For MgSnO2 (P4mm), the pressure giving an effective hole mass of 0.799 mₑ within 0.010 mₑ is located with PBE+D3(BJ) calculations in VASP. Only 0, 2, 4 and 6 GPa are supported as settings for new runs.

A first run is made at 0 GPa, giving 1.110 mₑ.

The opening run at the outermost setting gave too high a value. The search was accordingly continued on the only side left, with 4 GPa, for which 0.835 mₑ was obtained.

The last step went the right way but not far enough, so 6 GPa is tried next. It gives 0.799 mₑ.

With this, 0.799 mₑ is matched within the tolerance after three runs, and the search is closed.